# Search for a target formation energy among crystals that contain magnesium

Among 11 crystals that contain magnesium, the one with a formation energy of -0.4735 eV/atom, within 0.0600 eV/atom, is sought. Candidates are calculated one after another with PBE, using the unnamed plane-wave code.

For each candidate, the volume per atom has been determined in earlier calculations:

\begin{tabular}{lrr}
\hline
candidate & structure & volume per atom (Å³) \\
\hline
MgZnGe2O6 & R3 & 10.22 \\
MgBe3Te2S2 & R3m & 20.75 \\
Mg3Cd2Te3Se2 & Cm & 32.16 \\
Mg2ZnCd3Se2S4 & P3m1 & 25.27 \\
Mg3Te2Se & P3m1 & 31.83 \\
Mg4Zn3O7 & R-3m & 9.85 \\
Mg3CuO4 & P2/m & 9.62 \\
MgCd2Se2S & I-4m2 & 27.51 \\
MgZnCd2S3O & Pm & 21.90 \\
MgCd3HgTe5 & Imm2 & 36.00 \\
MgSiGe & R3m & 20.38 \\
\hline
\end{tabular}

The choice was guided by a trend found in earlier results for crystals that contain magnesium: where the volume per atom is larger, the formation energy is mostly higher as well.

Starting with Mg3Te2Se, the calculated value is -0.9846 eV/atom. To raise the result, a candidate with a larger volume per atom is selected: MgCd3HgTe5 (36.00 Å³), giving -0.4817 eV/atom. The target is met by MgCd3HgTe5, at -0.4817 eV/atom, after two runs.